## The band gap of crystals that contain titanium and the search for a set value

We have 14 crystals that contain titanium. We want one whose band gap is 2.28 eV, give or take 0.10 eV. The band gap comes from PBEsol calculations in GPAW with local orbitals, one crystal after another. Before these calculations, the structures had been relaxed with r2SCAN.

Known in advance: the mean atomic mass of each candidate. Here it is:

| candidate | mean atomic mass (u) |
|---|---|
| TiIr (CsCl type) | 120 |
| TiPtGe2 (Pmc2_1) | 97 |
| TiSnO3 (I4/m) | 43 |
| Zr2HfTiO8 (Cm) | 45 |
| Ti2SiSnO8 (Imm2) | 31 |
| TiZnCu2Te4 (Aem2) | 94 |
| TiAu4 (I4/m) | 167 |
| PbTiO3 (I4/m) | 61 |
| TiAlCuPt (F-43m) | 83 |
| TiTaSi2 (P-6m2) | 71 |
| BaTiO3 (I4/m) | 47 |
| TiO2 (Pbca) | 27 |
| BaTiF6 (R-3m) | 37 |
| TiCu2HgS4 (I-42m) | 63 |

Earlier results for crystals that contain titanium give a useful rule. A higher mean atomic mass mostly comes with a smaller band gap. So the mean atomic mass guides the choice.

The first candidate is TiZnCu2Te4. Its band gap comes out at 0.00 eV.

Too low. We move to a lower mean atomic mass and pick Ti2SiSnO8, whose mean atomic mass is 31 u. This gives 1.43 eV.

This is too low. So the next crystal should have a lower mean atomic mass. We take TiO2, with mean atomic mass 27 u. It gives 2.21 eV.

This crystal meets the target of 2.28 eV. The search ends after three runs.